We searched among 13 crystals of space group Cm for one with a minimum direct gap of 2.83 eV, within 0.20 eV, calculating the minimum direct gap with mBJ in VASP for one candidate at a time. The crystal structures used in these calculations had been relaxed beforehand with PBE. The known values of the mean atomic mass for the candidates are collected in the following table.

| candidate | mean atomic mass (u) |
|---|---|
| Zn2GaIn3O8 | 48.1 |
| ZrTiPb2O6 | 64.9 |
| SiGeN2O | 28.9 |
| GaAl3N4 | 25.8 |
| Zn4Se3S | 66.3 |
| In4SbAsP2 | 89.7 |
| VGaSb4O10 | 48.0 |
| Ga5Sb2As2P | 77.3 |
| In2SiGeO7 | 40.2 |
| AlGaInSb3 | 96.1 |
| AlGa3O6 | 33.2 |
| AlGa6Sb2As5 | 76.0 |
| AlIn3O6 | 46.7 |

Since earlier results for crystals of space group Cm show that a smaller minimum direct gap is mostly found where the mean atomic mass is higher, the search was directed accordingly.

The first candidate, Zn2GaIn3O8, gives a minimum direct gap of 2.39 eV.

This is below the target, so we turned to a crystal with a lower mean atomic mass, namely In2SiGeO7 (40.2 u), which gives 4.40 eV.

A straight line through the last two results puts the target at a mean atomic mass of about 46.4 u. Of those left, AlIn3O6 comes nearest (46.7 u), and it gives 2.71 eV.

This candidate is accordingly the crystal in question, which brought the search to an end.